## A crystal of the required minimum direct gap among crystals that contain niobium

We searched among 9 crystals that contain niobium for one with a minimum direct gap of 0.924 eV, within 0.070 eV, calculating the minimum direct gap of one candidate at a time with PBEsol in the unnamed plane-wave code.

From earlier calculations, the mean nearest-neighbour distance was available for all candidates, as shown here.

| candidate | structure | mean nearest-neighbour distance (Å) |
|---|---|---|
| NbBiO4 | I4_1/a | 1.964 |
| NaNbSO2 | P4/mmm | 2.224 |
| LaNbSn2O6 | Fm-3m | 2.215 |
| NbAlO4 | P2_1 | 1.902 |
| NbSn2BiO6 | Amm2 | 2.034 |
| ScNbPb2O6 | Amm2 | 2.030 |
| NbAgS3 | R3c | 2.364 |
| Nb4Ag2O11 | C2/m | 1.892 |
| NaNbO3 | P4mm | 2.037 |

For crystals that contain niobium, earlier results indicated that a larger mean nearest-neighbour distance mostly went with a smaller minimum direct gap. We used this to choose among the candidates.

For the first candidate, NbAlO4, the calculation gave 2.721 eV. Being too high, the result led to the choice of LaNbSn2O6, a crystal with a larger mean nearest-neighbour distance of 2.215 Å, which yielded 1.191 eV. From the last two results, a linear estimate gave a mean nearest-neighbour distance of about 2.270 Å. Of those not yet calculated, NaNbSO2 was nearest at 2.224 Å. It gave 0.912 eV. This crystal fell within the tolerance, so the search was complete after three runs.